This entry seeks the pressure at which Si7PbC8 (P3m1) has a lattice parameter c of 20.6865 Å. A deviation of 0.0300 Å is accepted. The runs use PBEsol in the unnamed code. Runs are available only at the following settings: 0, 5, 10 and 20 GPa.

Run one is at 0 GPa. It gives 20.8263 Å.

The result up to now is too high. The relevant fact is that pressure usually shortens the lattice parameters. This points toward 5 GPa. At 5 GPa the value is 20.6669 Å.

This value counts as a match for the target of 20.6865 Å. The search ends here.

By interpolation, the value of 20.6865 Å lies at about 4.39 GPa.